This search looks among 13 crystals that contain rhodium for a formation energy of -2.205 eV/atom within 0.090 eV/atom. Candidates are taken one by one, and each is calculated with PBE+U in VASP 6.6.1. The mean atomic mass of each candidate is already known and is listed below.

| candidate | structure | mean atomic mass (u) |
|---|---|---|
| NiRh2F8 | P2_1/c | 38 |
| Gd2Rh9B4C2 | P6/mmm | 77 |
| NdEuZn2Rh2 | Pnma | 105 |
| Sr2MnRhO6 | P-3m1 | 43 |
| Ca6Cr3RhO12 | R-3 | 31 |
| Mg3FeRhO6 | C2/c | 30 |
| Gd3Ga2Rh2 | Pbcm | 117 |
| Sr2VRhO6 | Fm-3m | 43 |
| Ba3NiRhO6 | R-3c | 61 |
| Eu3Fe2Rh6B6 | Fmmm | 74 |
| BaFeRhO4 | Pmmn | 51 |
| GdRh3Si7 | R-3c | 60 |
| Sm2MnRhO6 | P2_1/c | 55 |

The choice is guided by earlier results for crystals that contain rhodium, in which a higher mean atomic mass mostly goes with a higher formation energy.

Ca6Cr3RhO12 is the first candidate. Its result is -2.733 eV/atom.

Since the result is below the target, the next candidate should have a higher mean atomic mass. We choose Sr2MnRhO6 (43 u), which gives -2.242 eV/atom.

This crystal therefore meets the target of -2.205 eV/atom, and the search is complete.